Suppose we need a crystal with an interlayer binding energy of 0.3742 J/m², within 0.0070 J/m², from a set of 12 sheets that contain tellurium. Calculations with rev-vdW-DF2 in VASP are done for one candidate after another. The table below lists the layer spacing of each candidate, taken from earlier calculations.

| candidate | form | layer spacing (Å) |
|---|---|---|
| Cr2TeSe2 | turned 180°, Te over Se | 9.9234 |
| Sc2GeTe2Se2 | parallel, Se over Ge | 14.0335 |
| NbTeSe | turned 180°, Se over Nb | 6.7293 |
| GeBiSbTe4 | parallel, Te over Te | 15.0996 |
| PbSb2Te4 | turned 180°, Te over Sb | 14.1781 |
| CoTe2 | parallel, Te over a deeper Te | 5.5841 |
| VTe2 | turned 180°, Te over a hollow | 6.6954 |
| Ti2PTe2 | parallel, Te over Te | 10.2458 |
| MoTeSe | turned 180°, Te over Mo | 6.7723 |
| GeBi2Te3Se | turned 180°, Te over Bi | 14.0355 |
| HfTeSe | turned 180°, Se over Hf | 6.5623 |
| WTeSe | parallel, Se over Te | 7.4678 |

Earlier results for sheets that contain tellurium show that those with a larger layer spacing mostly have a lower interlayer binding energy. This guides the choice of the next candidate.

Starting with PbSb2Te4, we obtain 0.3348 J/m².

This is too low, so we turn to a crystal with a smaller layer spacing: Sc2GeTe2Se2, with 14.0335 Å. It gives 0.2874 J/m².

Contrary to the rule of thumb, Sc2GeTe2Se2 takes us further from the target. The layer spacing alone does not decide the outcome. Being below the target, this points to a smaller layer spacing, so we try Ti2PTe2 at 10.2458 Å. It yields 0.2559 J/m².

Against expectation, Ti2PTe2 moved away from the target, a reminder that the layer spacing is only a rough guide. Since the result is too low, we move to NbTeSe, whose layer spacing of 6.7293 Å is smaller. Its result is 0.4010 J/m².

From a linear estimate based on the last two candidates, a layer spacing of about 7.3788 Å should meet the target. The nearest remaining crystal is WTeSe, with 7.4678 Å, and its result is 0.2322 J/m².

Following a straight line through the previous two results leads to a layer spacing of about 6.8466 Å, so the next candidate is MoTeSe, at 6.7723 Å. It gives 0.3785 J/m².

This crystal is the one we were looking for, found after six runs.